## Screening crystals that contain zinc for a chosen value of band gap

This entry records a search among 11 crystals that contain zinc for a band gap of 2.59 eV, within 0.10 eV. I run PBE in Quantum ESPRESSO for one candidate at a time. The geometries come from an earlier relaxation with LDA. Below are the candidates with their known mean atomic mass.

| candidate | structure | mean atomic mass (u) |
|---|---|---|
| Sc2ZnO4 | spinel | 31.33 |
| ZnHgSe2 | R3m | 105.98 |
| ZnGeN2 | Pna2_1 | 41.51 |
| MgZn4CdS6 | R3m | 49.22 |
| ZnHgO2 | R3m | 74.49 |
| MgZnO2 | P-4m2 | 30.42 |
| ZnCd3S4 | P3m1 | 66.36 |
| TiZn6W | P4/mmm | 78.00 |
| Mn6ZnAuN2 | P4/mmm | 62.00 |
| Na2Zn3Te4 | P-43m | 83.61 |
| Zn4Si3GeSb8 | P-4 | 87.03 |

Earlier results for crystals that contain zinc show that those with a higher mean atomic mass mostly have a smaller band gap. I use this to guide the choice.

For ZnCd3S4, the first candidate, I get 1.37 eV.

Too low, so I move to a lower mean atomic mass and pick MgZn4CdS6 (49.22 u). The result is 1.83 eV.

The result is too low. Next is Sc2ZnO4, whose mean atomic mass is lower at 31.33 u, and it gives 3.16 eV.

The last two results define a straight line that reaches the target at a mean atomic mass of about 39.00 u. Of the candidates not yet calculated, ZnGeN2 (41.51 u) is closest, and its result is 2.01 eV.

I am closing this search without a match. From the results so far and the rule that guided the search, the crystal I am looking for should have a mean atomic mass between 31.33 u and 41.51 u, but none of the untried candidates falls in that range. The closest result was that of Sc2ZnO4, at 3.16 eV.